Finding a crystal with a given elastic constant C12 among crystals of space group P3m1

Of 12 crystals of space group P3m1, which reaches an elastic constant C12 of 103.90 GPa (tolerance 4.00 GPa)? Each candidate is calculated in turn with r2SCAN in the unnamed code.

Earlier calculations give the following volume per atom for the candidates.

| candidate | volume per atom (Å³) |
|---|---|
| Ta2VMoC2 | 12.737 |
| HfSiC2 | 13.101 |
| AlNiRh | 12.742 |
| AgGaS2 | 18.882 |
| Cd2HgSe2S | 27.880 |
| SiPbC2 | 14.067 |
| TaNbGe | 18.222 |
| ZrWC | 14.393 |
| TiNbB | 14.486 |
| HfWC | 13.997 |
| WMoC | 12.485 |
| TiWC | 12.493 |

Among crystals of space group P3m1, those with a larger volume per atom have mostly had a lower elastic constant C12 in earlier results. The choice follows this trend.

Run 1: AlNiRh. Result 121.78 GPa.

Since the value is above the target, TiNbB follows, with its larger volume per atom of 14.486 Å³. It gives 72.30 GPa.

A linear estimate through the last two points gives a volume per atom of about 13.372 Å³. Candidate HfSiC2 (13.101 Å³) is nearest and gives 97.73 GPa.

Search ended without a match after three runs. From the results so far and the search rule, the wanted crystal should have a volume per atom between 12.742 Å³ and 13.101 Å³, but no untried candidate falls in that range. Closest result: HfSiC2, at 97.73 GPa.